**Searching crystals of three elements for a target minimum direct gap**

To find a crystal with a minimum direct gap of 0.432 eV (tolerance 0.100 eV) among 9 crystals of three elements, we calculated candidates individually with PBE in GPAW 26.7.0. For the geometries, we relied on an earlier relaxation with r2SCAN. The mean atomic mass of each candidate is already known and listed below.

| candidate | structure | mean atomic mass (u) |
|---|---|---|
| PbSe2O5 | P2_1/c | 56 |
| TiGe3O8 | C2/m | 33 |
| LiNO3 | R-3c | 14 |
| Pb2SeS | R-3m | 131 |
| Tl3AsO3 | R3m | 105 |
| InAgO2 | R-3m | 64 |
| Be4Se3S5 | P1 | 36 |
| Ge2TeS | Cm | 76 |
| SiSn3O8 | C2/m | 43 |

Guided by earlier results for crystals of three elements, candidates were chosen on the basis that a higher mean atomic mass mostly goes with a smaller minimum direct gap among them.

Starting with Ge2TeS, we obtain a minimum direct gap of 0.615 eV. Being too high, the value calls for a higher mean atomic mass. For Tl3AsO3, with 105 u, the result is 1.949 eV. Against the expected trend, Tl3AsO3 moved the result further from the target. Since the mean atomic mass does not account for everything, we continued. Next, Pb2SeS was chosen for its higher mean atomic mass of 131 u, since the previous value was too high. It yields 0.447 eV. Accordingly, this is the crystal being sought, found after three runs.